# Searching crystals that contain molybdenum for a chosen density of states near the Fermi level

Our target is a density of states near the Fermi level of 0.458 states/eV per atom, with a tolerance of 0.010 states/eV per atom, somewhere among 11 crystals that contain molybdenum. We calculate the candidates one by one with SCAN in VASP 6.6.1. We did not relax the structures with the same method: that step was done with PBEsol. The following table gives the known mean atomic mass of each candidate.

```
candidate          mean atomic mass (u)
Nb2Mo2CN3 (P3m1)                  53.97
TaMo2B6 (P6/mmm)                  48.63
WMoN2 (P-6m2)                     76.95
Nb2Mo2P3C (P3m1)                  60.33
WMo3 (P2/m)                      117.92
TiMo2Si6 (C222)                   45.36
FeMoSn (P6_3/mmc)                 90.17
Ta4MoC5 (R-3m)                    87.98
WMo5 (P2/m)                      110.60
TiTaW2Mo4 (R-3m)                 122.54
Ni3Mo (Pmmn)                      68.01
```

Earlier results for crystals that contain molybdenum show that those with a higher mean atomic mass mostly have a higher density of states near the Fermi level. This guides which candidate to try next.

First up is Ni3Mo, with a result of 0.726 states/eV per atom.

The result is above the target. We move to a crystal with a lower mean atomic mass, TiMo2Si6 at 45.36 u, and obtain 0.365 states/eV per atom.

Fitting a straight line to the last two results places the target at a mean atomic mass of about 51.20 u. TaMo2B6, at 48.63 u, is the closest of those left, and its result is 0.455 states/eV per atom.

This crystal therefore meets the target of 0.458 states/eV per atom, and the search is complete after three runs.